# Finding a target density within crystals of space group R3m

Which of 12 crystals of space group R3m has a density of 4.44 g/cm³, within 0.20 g/cm³? The density is calculated for one candidate at a time with PBE in VASP 6.6.1.

Each candidate's mean atomic mass is available beforehand and is shown below.

\begin{tabular}{lr}
\hline
candidate & mean atomic mass (u) \\
\hline
AlCu3Pt & 82.54 \\
Ga5Sb2As3 & 81.69 \\
MgZn3HgSe5 & 81.59 \\
HfCrCN & 64.13 \\
Be4CdTeS4 & 40.43 \\
MgRuAs2 & 68.80 \\
InBAsP & 57.88 \\
CrCdTe2 & 104.90 \\
Al3GaSb4 & 79.71 \\
Mg3ZnTe3Se & 75.01 \\
AlSbAsN & 59.42 \\
LiMnO2 & 23.47 \\
\hline
\end{tabular}

Among crystals of space group R3m, a higher mean atomic mass has mostly gone together with a higher density in earlier results, and the choice of candidates is guided by this.

1. The search begins with MgZn3HgSe5. Its density is 5.29 g/cm³.
2. Because this is too high, the search moves to Mg3ZnTe3Se, a crystal with a lower mean atomic mass of 75.01 u. Its result is 3.98 g/cm³.
3. A straight line through the last two results puts the target at a mean atomic mass of about 77.32 u. Of the crystals left, Al3GaSb4 comes nearest, with 79.71 u, and gives 4.38 g/cm³.

This crystal matches the target of 4.44 g/cm³ within the tolerance and is the one that was looked for.